The question was which of 10 platinum-doped crystals had a change in volume per atom of 3.0 %, within 0.1 %. It was answered by PET-OMat-S calculations in UPET 0.3.1, one candidate after another. For each candidate, the distance to the site's neighbours from earlier calculations is given here.

```
candidate	crystal structure	defect	mean distance to neighbours (Å)
TiO2	I4_1/amd	Pt-doped, cell of 30 atoms	2.01
SiO2	P4_2/mnm	Pt-doped, cell of 48 atoms	1.96
BaPd2As2	I4/mmm	Pt-doped, cell of 25 atoms	2.56
FeNiB	Amm2	Pt-doped, cell of 24 atoms	2.55
Cu2O	Pn-3m	Pt-doped, cell of 24 atoms	2.03
CuAu4	R-3m	Pt-doped, cell of 35 atoms	2.91
Li3MnO2F2	Cmmm	Pt-doped, cell of 32 atoms	2.01
Ni3Si	Cu3Au type	Pt-doped, cell of 32 atoms	2.55
Ti2Ni	antifluorite	Pt-doped, cell of 24 atoms	2.63
Li2MgSi	P-43m	Pt-doped, cell of 32 atoms	2.57
```

Among platinum-doped crystals, a larger distance to the site's neighbours mostly went with a smaller change in volume per atom in earlier results, and the search made use of this.

The first calculation, for Pt-doped Li3MnO2F2, gave a change in volume per atom of 4.6 %.

Since the value was too high, Pt-doped FeNiB was calculated next, as its distance to the site's neighbours of 2.55 Å was larger. The result was 3.1 %.

The search ended here, since this crystal was the one being looked for.